I looked for the pressure at which TiGeO3 (Amm2) has a mean nearest-neighbour distance of 1.8527 Å, within 0.0006 Å. The runs used MACE-MPA-0 in MACE. Keep in mind that the settings are limited to 0, 4, 8 and 16 GPa.

I began with a run at 0 GPa. It came out at 1.8581 Å.

The value so far is too high. We know that pressure usually brings the atoms closer together. So I tried 8 GPa next. It gives 1.8528 Å.

This lies within the tolerance of the target. The search took two runs.